Among 12 crystals that contain nitrogen, the aim was to find one with a density of states near the Fermi level of 0.494 states/eV per atom, within 0.020 states/eV per atom. Each candidate was calculated separately with rMS-RPBEl in VASP 6.6.1.

The following table gives the volume per atom of the candidates, which had been calculated earlier.

```json
[
  {"candidate": "Sc2HfN3", "structure": "P-3m1", "volume per atom (Å³)": 11.598},
  {"candidate": "Ti2N", "structure": "P-31m", "volume per atom (Å³)": 12.357},
  {"candidate": "Ta2N", "structure": "P-31m", "volume per atom (Å³)": 13.267},
  {"candidate": "Sc3InN", "structure": "Pm-3m", "volume per atom (Å³)": 18.116},
  {"candidate": "Er3InN", "structure": "Pm-3m", "volume per atom (Å³)": 22.280},
  {"candidate": "Nb2N", "structure": "P-31m", "volume per atom (Å³)": 13.418},
  {"candidate": "Y3InN", "structure": "Pm-3m", "volume per atom (Å³)": 22.503},
  {"candidate": "Sc2TiN3", "structure": "P-3m1", "volume per atom (Å³)": 10.874},
  {"candidate": "NbN", "structure": "WC type", "volume per atom (Å³)": 10.857},
  {"candidate": "Mo2N", "structure": "P-31m", "volume per atom (Å³)": 12.191},
  {"candidate": "InNi3N", "structure": "Pm-3m", "volume per atom (Å³)": 11.433},
  {"candidate": "ZrNbN2", "structure": "P4/mmm", "volume per atom (Å³)": 11.390}
]
```

Since earlier results for crystals that contain nitrogen mostly paired a larger volume per atom with a higher density of states near the Fermi level, this was used to decide which candidate to try.

1. The search began with NbN. Its density of states near the Fermi level came out as 0.105 states/eV per atom.
2. This was too low, so a crystal with a larger volume per atom was chosen next: Nb2N, whose volume per atom was 13.418 Å³. It gave 0.383 states/eV per atom.
3. Because the result was too low, the search turned to a larger volume per atom. Sc3InN, with a volume per atom of 18.116 Å³, gave 0.493 states/eV per atom.

This was the crystal that was being looked for, so the search ended.